Which of 12 crystals of space group P4/mmm has a maximum zone-centre phonon frequency without LO shift of 150 cm⁻¹, within 20 cm⁻¹? Calculations with PBE in CP2K are run for one candidate at a time. Previous calculations have determined the volume per atom of all candidates. The table gives these results.

| candidate | volume per atom (Å³) |
|---|---|
| TaNbCN | 10.9 |
| VAl | 14.2 |
| Pb2TeS | 31.6 |
| CaAg2IN | 20.8 |
| Cs2SnPbCl6 | 37.3 |
| GeSnSeS | 24.5 |
| Al7Sn | 18.1 |
| AlMoN2 | 9.7 |
| Al2CuRu | 13.5 |
| FeSi2 | 12.5 |
| ZrHfCN | 12.4 |
| K2CaIN | 31.6 |

Earlier work on crystals of space group P4/mmm links the volume per atom to the maximum zone-centre phonon frequency without LO shift inversely. Where the volume per atom is larger, the maximum zone-centre phonon frequency without LO shift mostly falls. This guides the selection.

First, VAl is examined. Its maximum zone-centre phonon frequency without LO shift is 324 cm⁻¹.

The value exceeds the target, so the search moves to a larger volume per atom. The next candidate, GeSnSeS, has 24.5 Å³. It yields 141 cm⁻¹.

This crystal is therefore the one sought, and the search ends.